One candidate at a time, the minimum direct gap of 13 films that contain nitrogen is calculated with LDA in VASP until one lies within 0.100 eV of 1.363 eV. From earlier calculations, the mean nearest-neighbour distances of the candidates are as follows.

| candidate | crystal structure | film | mean nearest-neighbour distance (Å) |
|---|---|---|---|
| ScInN2(110) | P4/mmm | 9.0 Å | 2.197 |
| GaAlN2(11-20) | P3m1 | 9.4 Å | 1.852 |
| InAlN2(110) | I-42d | 6.6 Å | 1.888 |
| LaLuN2(110) | P4/mmm | 5.0 Å | 2.246 |
| Si6AsN5O3(110) | – | 14 Å, As at the surface | 1.701 |
| BN(110) | zinc blende | 12.8 Å | 1.522 |
| SiGeSnN4(010) | P2_1/m | 7.8 Å | 1.769 |
| LuScAl2N4(110) | – | 8 Å, Lu at the surface | 2.042 |
| AlN(10-10) | wurtzite | 16.1 Å | 1.846 |
| ZnSiN2(11-20) | R3m | 7.6 Å | 1.749 |
| ScAlN2(110) | P4/mmm | 6.4 Å | 2.049 |
| Si15Sb2N18(0001) | – | 7 Å, Sb at the surface | 1.786 |
| GaInAsN(11-20) | P3m1 | 3.5 Å | 2.054 |

Guiding the choice is a trend seen in earlier results for films that contain nitrogen, where a larger mean nearest-neighbour distance mostly goes with a smaller minimum direct gap.

Starting with GaAlN2(11-20), the calculation gives 2.400 eV.

This is too high, so a crystal with a larger mean nearest-neighbour distance is next: GaInAsN(11-20), with 2.054 Å. It gives 1.210 eV.

A straight line through the last two results puts the target at a mean nearest-neighbour distance of about 2.028 Å. Of those left, LuScAl2N4(110) comes nearest (2.042 Å), and it gives 0.684 eV.

Against the rule of thumb, LuScAl2N4(110) takes the result further from the target. The mean nearest-neighbour distance alone does not decide, and the search goes on. Since the result is below the target, the next candidate has a smaller mean nearest-neighbour distance. The choice is InAlN2(110) (1.888 Å), which gives 1.334 eV.

Thus the crystal being looked for is found after four runs.